The task was to find the strain along [100] under uniaxial stress at which the density of Ta2WGe6 (C222) reached 11.297 g/cm³, within 0.020 g/cm³. This was determined with PBE calculations in VASP. Runs were restricted to -4.5, -3, -1.5 and 0 %.

The starting point was 0 %. The result was 11.240 g/cm³. The last result was too low. The next setting, -3 %, was chosen on the side indicated by the fact that stretching a crystal usually lowers its density. It gave 11.443 g/cm³. The last two runs, joined by a straight line, indicated about -0.8 %. At -1.5 %, the closest available, the result was 11.343 g/cm³. Although 11.297 g/cm³ fell between the results for -1.5 % and 0 %, neither was within the tolerance, and these two settings were adjacent. The closest run was -1.5 %, which gave 11.343 g/cm³. By linear interpolation, the target corresponded to about -0.8 %.